**Selecting from crystals of space group Pmn2_1 that contain oxygen by Young's modulus**

Calculations with PET-OMAD-S in UPET, one candidate at a time, are to find which of 9 crystals of space group Pmn2_1 that contain oxygen has a Young's modulus of 80.89 GPa within 7.00 GPa. Earlier calculations supply the mean nearest-neighbour distance of the candidates, which the table below collects.

```
candidate  mean nearest-neighbour distance (Å)
YHO2                                    1.4627
Li3SbO4                                 1.9190
Li3BiO4                                 1.9644
AlHO2                                   1.3605
LuHO2                                   1.4464
InHO2                                   1.4320
GaHO2                                   1.3803
MgCdGe2O6                               1.9515
TiWO5                                   1.8098
```

For crystals of space group Pmn2_1 that contain oxygen, earlier results show that a larger mean nearest-neighbour distance mostly goes with a lower Young's modulus, and this guides the choice.

The calculation for GaHO2, taken first, yields 249.66 GPa.

Since the result is too high, Li3SbO4 is taken next, with its larger mean nearest-neighbour distance of 1.9190 Å. It gives 78.81 GPa.

The result meets the target of 80.89 GPa within the tolerance, so this is the crystal sought.